Calculations with MACE-MPA-0 in MACE search 11 crystals that contain cadmium for an elastic constant C33 of 60.1 GPa, within 8.0 GPa. One candidate is calculated at a time.

Earlier calculations give the formation energy of each candidate. The table below lists them.

```
candidate           formation energy (eV/atom)
Cd6SeS5 (P-3m1)                          -0.50
CdCu2GeO4 (P-3m1)                        -0.91
ZnCd2S3 (P3m1)                           -0.68
AlGaIn2Cd2O8 (R3m)                       -1.84
Mg3Zn4CdO8 (P3m1)                        -1.96
Ca3Li3CdPb (R-3m)                        -0.14
CdCu5O6 (P3m1)                           -0.63
Mg2ZnCdO4 (P-4m2)                        -2.05
Mg2Zn3CdSe6 (P3m1)                       -0.87
Cd4Hg2Te5S (P3m1)                        -0.37
CdPbTe2 (P3m1)                           -0.35
```

The search was guided by earlier results for crystals that contain cadmium. In these, the elastic constant C33 is mostly lower where the formation energy is higher.

CdCu5O6 is calculated first. Its elastic constant C33 comes out as 152.0 GPa. This lies above the target. A higher formation energy is needed. CdPbTe2 has -0.35 eV/atom and gives 43.6 GPa. A straight line through the last two results puts the target at a formation energy of about -0.39 eV/atom. Of the remaining candidates, Cd4Hg2Te5S comes nearest, with -0.37 eV/atom. It gives 58.8 GPa. This is the crystal that was looked for. No further crystals were checked.